Which of 11 bismuth-doped crystals has a substitution energy of 5.032 eV, to within 0.200 eV? The substitution energy is obtained candidate by candidate from SevenNet-0 calculations in SevenNet 0.13.0.

From earlier calculations, the candidates have the following values of distance to the site's neighbours.

```
candidate,crystal structure,defect,mean distance to neighbours (Å)
Sn3Se4S2,–,"Bi-doped, sheet, cell of 27 atoms",2.86
InCo3SnS2,R-3m,"Bi-doped, cell of 28 atoms",2.73
Si5Ge4C,R3m,"Bi-doped, cell of 30 atoms",2.70
TaN,WC type,"Bi-doped, cell of 36 atoms",2.47
SiSn,P3m1,"Bi-doped, cell of 24 atoms",2.71
Mg4ZnHgSe2S4,Cm,"Bi-doped, cell of 24 atoms",2.76
SnSe,rock salt,"Bi-doped, cell of 32 atoms",3.00
Si6GeSn,P-42m,"Bi-doped, cell of 32 atoms",2.66
Pt,fcc,"Bi-doped, cell of 27 atoms",2.92
Si2GeSnO8,Pm,"Bi-doped, cell of 48 atoms",2.15
In2S3,R-3c,"Bi-doped, cell of 40 atoms",2.79
```

Among bismuth-doped crystals, a larger distance to the site's neighbours has in earlier results mostly gone together with a lower substitution energy, and the selection follows this relation.

The first candidate is Bi-doped SnSe, with a substitution energy of 0.296 eV. Since the result is too low, Bi-doped TaN is chosen next for its smaller distance to the site's neighbours (2.47 Å). Its calculation yields 5.874 eV. This is too high, so a crystal with a larger distance to the site's neighbours is taken next: Bi-doped Si6GeSn, whose distance to the site's neighbours is 2.66 Å. It gives 0.697 eV. The search ended without a match. The results so far and the rule that guided the search place the wanted crystal at a distance to the site's neighbours between 2.47 Å and 2.66 Å, but none of the untried candidates lies in that range. The closest result was that of Bi-doped TaN, at 5.874 eV.